## What strain along [010] under uniaxial stress brings Ta2WC3 (C2/m) to the wanted density

The task is to find the strain along [010] under uniaxial stress at which Ta2WC3 (C2/m) has a density of 14.95 g/cm³, to within 0.01 g/cm³. The density is calculated with PET-OMAD-S in UPET. We are restricted to runs at -2.4, -1.2, 0, +1.2 and +2.4 %.

At +1.2 %, the first calculation gives 14.97 g/cm³. The value so far is too high. Since stretching a crystal usually lowers its density, the next setting to try is +2.4 %, which gives 14.91 g/cm³. No setting meets the target. The target of 14.95 g/cm³ falls between the results for +1.2 % and +2.4 %, two neighbouring settings, yet both miss it by more than the tolerance. The nearest result comes from +1.2 %, at 14.97 g/cm³, and a straight line between the two gives roughly +1.6 %.